Task: find the biaxial strain in the (110) plane at which the product of resistivity and mean free path of Li (fcc) reaches 9.52 ×10⁻¹⁶ Ω m², within 0.02 ×10⁻¹⁶ Ω m². We answer this with LDA calculations in Elk. We did not relax the structures with the same method. The relaxation was done before, with PBEsol. Only the settings 0, +1.2, +2.4 and +3.6 % can be used for the runs.

Run 1 is at 0 %. We get 9.42 ×10⁻¹⁶ Ω m². The result of the first run, at an end setting, is too low. This leaves settings on one side only. So +2.4 % is the next choice. It gives 9.68 ×10⁻¹⁶ Ω m².

A straight line through the last two runs reaches the target at about +0.9 %. The nearest available setting is +1.2 %. It gives 9.53 ×10⁻¹⁶ Ω m². That meets the target of 9.52 ×10⁻¹⁶ Ω m². No more runs are needed.